# Selecting one of the films that contain oxygen by its ionisation energy

This experiment searches 11 films that contain oxygen for an ionisation energy of 6.3 eV, allowing 0.1 eV either way. Each candidate is calculated separately with PW91, using GPAW. Before these calculations, the crystal structures had been relaxed with PBEsol.

The table below summarises the band gap for each candidate, taken from earlier calculations.

\begin{tabular}{lrrr}
\hline
candidate & crystal structure & film & band gap (eV) \\
\hline
GaInO3(0001) & R-3 & 18.8 Å & 1.8 \\
MgZn2CdO4(010) & – & 11 Å, Cd at the surface & 0.7 \\
TiO2(100) & – & 12 Å, O at the surface & 1.6 \\
SnSiO4(010) & Cmmm & 12.9 Å & 1.4 \\
GaPO4(100) & I-4 & 9.9 Å & 3.3 \\
MnWO4(001) & P2/c & 5.0 Å & 1.6 \\
HfO2(101) & – & 9 Å, O at the surface & 4.3 \\
ZnO(001) & rock salt & 10.7 Å & 0.9 \\
ZrTiO4(100) & Pmn2\_1 & 7.8 Å & 3.9 \\
InCuO2(11-20) & R3m & 3.4 Å & 0.9 \\
MnO2(001) & rutile & 5.7 Å & 0.2 \\
\hline
\end{tabular}

Earlier results for films that contain oxygen show that those with a larger band gap mostly have a higher ionisation energy. This guides the choice of the next candidate.

The first run is for TiO2(100) and gives 6.1 eV.

Because the last result falls short of the target, GaInO3(0001) is taken next for its larger band gap of 1.8 eV. Its result is 6.3 eV.

With this the search is complete. This crystal meets the target of 6.3 eV within the tolerance.